The task is to find the pressure at which the volume per atom of Al2CdS4 (I-4) reaches 20.437 Å³, within 0.100 Å³, using PBEsol calculations in SIESTA 5.4.2. Only the settings 0, 2, 4 and 6 GPa were available for the runs.

Starting at 0 GPa, the calculation gives 22.074 Å³.

So far the result is too high, and because pressure lowers the volume per atom, the search moves to 4 GPa. There the calculation gives 20.395 Å³.

With this value inside the tolerance, the search stops after two runs.

Between the runs, an interpolation places the setting for exactly 20.437 Å³ near 3.90 GPa.